Among 8 crystals of space group F-43m that contain chlorine, one with a maximum zone-centre phonon frequency without LO shift of 271.60 cm⁻¹ (tolerance 2.00 cm⁻¹) is sought. Each candidate is calculated in turn with PET-MAD-S 1.6 in UPET.

Known mean nearest-neighbour distances of the candidates, from earlier calculations:

```json
[
  {"candidate": "CsRbLiInCl6", "mean nearest-neighbour distance (Å)": 2.754},
  {"candidate": "CsRbInAuCl6", "mean nearest-neighbour distance (Å)": 2.789},
  {"candidate": "CsRbTlSbCl6", "mean nearest-neighbour distance (Å)": 2.949},
  {"candidate": "CsKTeCl6", "mean nearest-neighbour distance (Å)": 2.802},
  {"candidate": "CsRbYTlCl6", "mean nearest-neighbour distance (Å)": 2.944},
  {"candidate": "CsRbInAgCl6", "mean nearest-neighbour distance (Å)": 2.782},
  {"candidate": "CsRbPtCl6", "mean nearest-neighbour distance (Å)": 2.621},
  {"candidate": "CsNaGeCl6", "mean nearest-neighbour distance (Å)": 2.517}
]
```

The choice is guided by earlier results for crystals of space group F-43m that contain chlorine: a larger mean nearest-neighbour distance mostly means a lower maximum zone-centre phonon frequency without LO shift.

The first run, for CsNaGeCl6, gives 310.62 cm⁻¹. To come down, the search turns to a larger mean nearest-neighbour distance: CsKTeCl6 (mean nearest-neighbour distance 2.802 Å) yields 287.17 cm⁻¹. A straight line through the last two results puts the target at a mean nearest-neighbour distance of about 2.991 Å. Nearest among those left is CsRbTlSbCl6 (2.949 Å), which gives 261.59 cm⁻¹. The last two results, joined by a straight line, point to a mean nearest-neighbour distance near 2.891 Å. CsRbYTlCl6, at 2.944 Å, comes nearest and gives 286.66 cm⁻¹. Result: none found. The results so far and the search rule place the wanted mean nearest-neighbour distance between 2.944 Å and 2.949 Å, but no untried candidate lies in that range. Closest: CsRbTlSbCl6, with 261.59 cm⁻¹.